The question here is at which strain along the line at right angles to a shortest lattice vector under uniaxial stress the band gap of Bi4Te3S3 (single layer) reaches 0.960 eV, within 0.008 eV. Calculations with PBE in VASP are used to answer it. All calculations start from structures relaxed earlier with PBEsol. Only the settings 0, +1, +2 and +3 % were available for the runs.

At 0 %, the first run yields 1.058 eV. A value that is too high at an end of the range leaves just one direction to go. So the search moves to +2 %. This run gives 0.962 eV. This is within the tolerance, so the search ends here.